Finding the strain along [010] under uniaxial stress that gives Al2GaInN4 (Cm) a chosen mean nearest-neighbour distance

The aim is to find the strain along [010] under uniaxial stress that brings the mean nearest-neighbour distance of Al2GaInN4 (Cm) to 1.9250 Å, to within 0.0006 Å. Calculations use PBEsol in VASP. Only the settings -2.4, -1.2, 0, +1.2 and +2.4 % are available for runs.

A first run at -2.4 % returns 1.9211 Å.

The value so far is too low. Since stretching a crystal usually moves its atoms apart, the next run uses -1.2 %, which gives 1.9247 Å. This lies within the tolerance of the target, so the search ends after two runs.